**Finding the biaxial strain in the (0001) plane at which PdTe (NiAs type) reaches a given density**

The question is at which biaxial strain in the (0001) plane the density of PdTe (NiAs type) reaches 9.10 g/cm³, within 0.01 g/cm³. I answered it with PBEsol calculations in VASP 6.6.1. We can only run the calculations at -1.5, -0.75, 0, +0.75 and +1.5 %.

Run one, at 0 %: 9.24 g/cm³. The value so far is too high. Since stretching a crystal usually lowers its density, the next run was +1.5 %, which gave 9.10 g/cm³. This lies within the tolerance of the target, which ends the search.